For LiF (rock salt), we need the biaxial strain in the plane normal to [001] at which its volume per atom comes to 8.50 Å³ within 0.02 Å³. We find it with PBE runs in the unnamed code. We can run at -2.5, -1.5, 0 and +1 % only.

A first run at −1.5 % returns 8.28 Å³.

So far the result is too low. Given that stretching a crystal usually gives it more volume, +1 % is the natural next step, and it gives 8.51 Å³.

This lies within the tolerance of the target, so the search ends after two runs.

Exactly 8.50 Å³ should lie near +0.89 %, by interpolation between the runs.